We search 11 films that contain tellurium for one with an electron affinity of 4.487 eV, within 0.030 eV. Each candidate is calculated separately with LDA in Quantum ESPRESSO. The relaxed structures come from PBE.

We already have the band gap of every candidate from earlier calculations. The table shows them.

```
candidate,crystal structure,film,band gap (eV)
Zn3Te2Se(10-10),–,"11 Å, Se at the surface",1.224
Pb2TeSe(11-20),R-3m,9.0 Å,0.962
LaSbTe(100),P4/nmm,8.8 Å,0.177
PbTe(001),rock salt,13.1 Å,1.040
GeTe(11-20),R3m,16.9 Å,0.629
Cd2TeS(11-20),–,"8 Å, Te at the surface",1.639
ZnTe(110),zinc blende,13.1 Å,1.375
ZnCd2Te2S(010),Cm,8.8 Å,1.420
NaAuTe(11-20),P6_3/mmc,9.4 Å,1.829
PdTe2(001),Pa-3,6.6 Å,0.179
CdTe(10-10),wurtzite,16.2 Å,0.884
```

Earlier results for films that contain tellurium show that a larger band gap mostly goes with a smaller electron affinity. This guides the choice.

The first candidate is Cd2TeS(11-20). Its electron affinity comes out as 4.227 eV. This is too low, so we pick a crystal with a smaller band gap: Zn3Te2Se(10-10), at 1.224 eV. It gives 4.476 eV. The result meets the target of 4.487 eV, so this is our crystal.